## On the choice of biaxial strain in the (0001) plane that gives CrAgSe2 (R3m) a desired mean nearest-neighbour distance

We ask what biaxial strain in the (0001) plane brings the mean nearest-neighbour distance of CrAgSe2 (R3m) to 2.5763 Å, allowing a deviation of 0.0005 Å. The answer is sought through calculations with PBE+U in VASP. It should be kept in mind that the available settings are restricted to -0.5, 0, +0.5 and +1 %, and no calculation can be performed between or beyond them.

We begin at 0 %, where the calculation gives 2.5730 Å. It is known that stretching a crystal usually moves its atoms apart. With the current value too low, this fixes the side on which the search must continue, and the run with +0.5 % returned 2.5762 Å. With this value inside the tolerance, the search comes to an end.